For TaC (rock salt), the aim is a density of states near the Fermi level of 0.23 states/eV per atom, within 0.01 states/eV per atom. The share of Ta replaced by Hf is varied, and each setting is calculated with PBEsol in GPAW. The crystal structures were relaxed beforehand with PBE. Calculations are available only at 0, 33.3, 66.7 and 100 %.

At 100 %, the first calculation gives 0.15 states/eV per atom. The first run used an extreme setting, and its value was too low. Only settings on one side therefore remain. The next run uses 33.3 %. It gives 0.28 states/eV per atom. The last two runs define a straight line that meets the target at roughly 59 %. The setting 66.7 % lies closest to this. It gives 0.23 states/eV per atom. With this value the target is reached within the tolerance. The search is complete.